**The maximum zone-centre phonon frequency without LO shift of crystals that contain titanium: a targeted search**

Which of 15 crystals that contain titanium has a maximum zone-centre phonon frequency without LO shift of 146 cm⁻¹, within 20 cm⁻¹? The maximum zone-centre phonon frequency without LO shift was calculated for one candidate at a time with SevenNet-0 in SevenNet.

Earlier calculations provide the mean nearest-neighbour distance for every candidate, as given in the following table.

```
candidate,structure,mean nearest-neighbour distance (Å)
BaSrTiNbO6,F-43m,2.1883
NaCa2LaTi4O12,P-42m,2.0683
TiNbCo2,Pmm2,2.5476
Ba2SrTi3O9,P4mm,2.0822
Ti2WSi2,P4/mbm,2.5084
ZrTi2,P6/mmm,2.8231
HfTiO4,I-4m2,1.9981
Zr2HfTiSe8,P-4m2,2.7323
TiSi2O6,C222,1.6502
Ti3NbMn4,Fmmm,2.5960
SrTiAl2O6,I-42m,1.9750
TiRuBi2O6,P4/mmm,2.1284
TiMoN,R3m,2.0530
Ti2CuAg,P3m1,2.7218
Ti2VCN2,P-3m1,2.1090
```

The selection is guided by earlier results for crystals that contain titanium: in these, a larger mean nearest-neighbour distance mostly goes with a lower maximum zone-centre phonon frequency without LO shift.

The first candidate is TiMoN, whose maximum zone-centre phonon frequency without LO shift comes out as 628 cm⁻¹.

As the result exceeds the target, the search moves to a larger mean nearest-neighbour distance. The next candidate, TiNbCo2 (2.5476 Å), yields 202 cm⁻¹.

The last two results define a straight line. It reaches the target at a mean nearest-neighbour distance of about 2.6126 Å. Among those left, Ti3NbMn4 is closest, at 2.5960 Å, and gives 271 cm⁻¹.

Contrary to the rule of thumb, the result for Ti3NbMn4 moved away from the target, so the mean nearest-neighbour distance is evidently not the only factor. The search continues. The next candidate is Zr2HfTiSe8, selected for its larger mean nearest-neighbour distance of 2.7323 Å, since the previous value was too high. Its result is 191 cm⁻¹.

Linear estimate from the last two points: target at a mean nearest-neighbour distance of about 2.8090 Å. Closest remaining candidate: ZrTi2, at 2.8231 Å. Result: 135 cm⁻¹.

This crystal meets the target within the tolerance and is the one sought.